# Which biaxial strain in the (001) plane brings TiTaVC3 (I4mm) to the wanted strain normal to the plane?

We look for the biaxial strain in the (001) plane at which the strain normal to the plane of TiTaVC3 (I4mm) reaches 0.6 %, within 0.1 %, and answer this with PBEsol calculations in GPAW 26.7.0. We restrict the search to -1.6, -0.8, +0.8 and +1.6 %, since the setup allows runs at these settings only.

We start at −0.8 % and get 0.3 %. The current value is too low, and a crystal that is stretched in a plane usually gets thinner across it. The next run therefore uses −1.6 % and returns 0.6 %. The value is close enough to 0.6 %, so no further runs follow.